# Finding a target density of states near the Fermi level within crystals that contain niobium

We search 9 crystals that contain niobium for one with a density of states near the Fermi level of 0.8 states/eV per atom to within 0.1 states/eV per atom. Candidates are calculated one after another using r2SCAN in the unnamed code. As a starting point, the table below gives the mean nearest-neighbour distance of each candidate, taken from earlier calculations.

| candidate | structure | mean nearest-neighbour distance (Å) |
|---|---|---|
| Nb3Ru2N5 | R-3m | 2.1487 |
| Nb2Si | CdI2 type | 2.5321 |
| NbGa2 | P6_222 | 2.6762 |
| NbPb2SbO6 | Pmm2 | 2.0366 |
| TiNbN2 | Pmm2 | 2.1760 |
| TaNb4CN4 | P3m1 | 2.2197 |
| TiNbCN | I4_1md | 2.1323 |
| Nb3Sb2 | R-3m | 2.8736 |
| Nb3Au | Pm-3n | 2.6857 |

In crystals that contain niobium, as earlier results show, those with a larger mean nearest-neighbour distance mostly also have a higher density of states near the Fermi level. The search is directed accordingly.

A first calculation for NbPb2SbO6 yields 0.2 states/eV per atom.

This is too low, so a crystal with a larger mean nearest-neighbour distance comes next: Nb2Si, whose mean nearest-neighbour distance is 2.5321 Å. It gives 0.5 states/eV per atom.

With the result below the target, we continue with Nb3Au, whose mean nearest-neighbour distance is larger at 2.6857 Å. It gives 1.4 states/eV per atom.

A linear estimate from the last two results places the target near a mean nearest-neighbour distance of 2.5833 Å. The closest remaining candidate is NbGa2 (2.6762 Å), which yields 0.6 states/eV per atom.

The search ends here without a match for the target of 0.8 states/eV per atom. The results obtained so far, read alongside the guiding rule, indicate that the wanted crystal should have a mean nearest-neighbour distance between 2.6762 Å and 2.6857 Å. No candidate that remains untried has a mean nearest-neighbour distance in this interval. Of the crystals computed, NbGa2 came closest, with a value of 0.6 states/eV per atom.